Calculations with MACE-MPA-0 in MACE 0.3.16 are run on 12 crystals of space group Pmc2_1 that contain oxygen in turn. The aim is a Debye temperature of 564 K. The tolerance is 10 K.

The search uses the known mean atomic mass of each candidate, given below.

```
candidate,mean atomic mass (u)
AlCoNO,29.0
Zn2AgBiO4,64.0
CdCuGeO4,44.7
InAgSnO4,57.9
ZrNbO4,41.4
HfMoO5,50.6
HfVO4,48.9
BaSc2ZrO6,41.4
LuNbO4,55.3
ScNbO4,33.6
TaGaO4,52.4
Mg2AgBiO4,53.7
```

Earlier results cover crystals of space group Pmc2_1 that contain oxygen. They show that a higher mean atomic mass mostly comes with a lower Debye temperature. The workflow uses this to pick candidates. LuNbO4 is calculated first. It gives 422 K. The value is too low. CdCuGeO4 is calculated next, because its mean atomic mass of 44.7 u is lower. The result is 358 K. The result for CdCuGeO4 moved away from the target, against the rule of thumb. So the mean atomic mass is not all that counts. The search continues. Since the value is too low, the next crystal needs a lower mean atomic mass. ScNbO4 has a mean atomic mass of 33.6 u. Its calculated value is 561 K. Its result matches the target of 564 K within the tolerance. This crystal is the one sought.